### Searching crystals of space group I-4m2 that contain phosphorus for a wanted density

The question is which of 12 crystals of space group I-4m2 that contain phosphorus has a density of 5.059 g/cm³, within 0.030 g/cm³. The density is calculated with r2SCAN in the unnamed plane-wave code, one candidate at a time. The mean atomic mass of each candidate is already known and is listed below.

```
candidate   mean atomic mass (u)
In5As2P3                      82
GaIn4As2P3                    77
CaZnNiP2                      45
AlGaSbP                       62
In3SbP2                       88
AlSb4As3P2                    80
Ga2CuPS2                      50
In5Sb2P3                      91
AlGa4As3P2                    59
Ga2CuPSe2                     65
InP                           73
In3Sb2P                      103
```

Earlier results for crystals of space group I-4m2 that contain phosphorus show that those with a higher mean atomic mass mostly have a higher density. I used this to choose the candidates.

1. For In3Sb2P, the first candidate, the result is 5.377 g/cm³.
2. The result is above the target, so I took In3SbP2, with a lower mean atomic mass of 88 u. It gives 5.095 g/cm³.
3. The last two results give a linear estimate of about 86 u for the mean atomic mass. Among the remaining candidates, In5As2P3 is nearest at 82 u. It gives 5.058 g/cm³.

So this crystal is the one that was wanted, and no further candidates need to be checked.